Crystals that contain scandium with a given density

For 9 crystals that contain scandium, the question is which one has a density of 4.163 g/cm³ within 0.100 g/cm³. Runs use PBE with the unnamed code, one crystal at a time.

Candidates listed with their known mean atomic mass:

```
candidate,mean atomic mass (u)
ScBiO3 (I4/mcm),60.39
YScGe (I4/mmm),68.83
YScPb (I4/mmm),113.69
SrCaScVO6 (I-4),31.96
Sc3Ga2InN6 (R3),39.43
Sc2Fe3Ru3C2 (P-4m2),58.47
Sc3Al2N5 (Immm),25.89
KScSn2O6 (P4/mmm),41.75
ScAlGa2In2N6 (Cm),43.76
```

Earlier results for crystals that contain scandium show that those with a higher mean atomic mass mostly have a higher density. This trend guides the choice of candidates, and it applies only to crystals that contain scandium.

1. A first calculation for ScAlGa2In2N6 yields 5.429 g/cm³.
2. Above target, so a lower mean atomic mass is needed. Sc3Al2N5, at 25.89 u, gives 4.162 g/cm³.

Target reached: Sc3Al2N5 gives 4.162 g/cm³, after two runs in total.